Among 11 crystals of space group Cm that contain sulfur, one with a bulk modulus of 74 GPa is sought. The tolerance is 1 GPa. Calculations use Stillinger-Weber in LAMMPS and cover one candidate per run. Known values of the mean nearest-neighbour distance from earlier calculations are listed for all candidates.

| candidate | mean nearest-neighbour distance (Å) |
|---|---|
| Hg2SeS | 2.562 |
| Hg4SeS3 | 2.547 |
| Zn2SeS | 2.384 |
| Cd2Hg6SeS7 | 2.536 |
| Hg6TeSe2S3 | 2.575 |
| Zn4Cd2TeSe2S3 | 2.444 |
| Cd3HgTe3S | 2.670 |
| ZnCd3SeS3 | 2.457 |
| Cd3HgTe2S2 | 2.609 |
| Cd3Hg3Te3SeS2 | 2.615 |
| Cd2SeS | 2.552 |

Among crystals of space group Cm that contain sulfur, a larger mean nearest-neighbour distance mostly goes with a lower bulk modulus. Earlier results show this. The search uses it as a guide.

The search starts with ZnCd3SeS3. The calculated bulk modulus is 64 GPa. Too low. The next pick is Zn2SeS, whose mean nearest-neighbour distance is smaller, at 2.384 Å. It gives 81 GPa. By a straight line through the last two points, the target needs a mean nearest-neighbour distance of about 2.414 Å. Of the remaining crystals, Zn4Cd2TeSe2S3 is closest with 2.444 Å. It yields 73 GPa. This crystal matches the target of 74 GPa. The search is complete after three runs.